### Screening of crystals of space group Pm for a given mean nearest-neighbour distance

Among 12 crystals of space group Pm, a crystal with a mean nearest-neighbour distance of 1.80 Å, within 0.03 Å, is sought. Candidates are calculated one after another with PBE, using VASP 6.6.1. For all candidates, the mean atomic mass is available beforehand, as listed below.

```
candidate     mean atomic mass (u)
NiPd2PtSi4                    72.4
Ni4Si3Ge                      49.0
ZrHfTi2Mo2N6                  53.4
Ta3AgW4                      173.3
HfCoPt2Si4                    92.5
In3SbAsP                      95.4
ZrSi3Ge2N8                    30.9
Pt3IrSi4                     111.2
Al2Ga2As3N                    54.0
TiAlGa2P4                     42.3
Hf2Ni2Si3Ge                   78.9
ZrTi2Pb3O9                    63.5
```

In earlier results for crystals of space group Pm, the mean nearest-neighbour distances and mean atomic masses mostly rise together: a higher mean atomic mass goes with a larger mean nearest-neighbour distance. The search draws on this.

The first candidate is Al2Ga2As3N, with a calculated mean nearest-neighbour distance of 2.22 Å. Because the result lies above the target, the choice falls on a crystal with a lower mean atomic mass, namely ZrSi3Ge2N8 (30.9 u). The calculated value is 1.79 Å. The crystal thus meets the target of 1.80 Å, and the search concludes.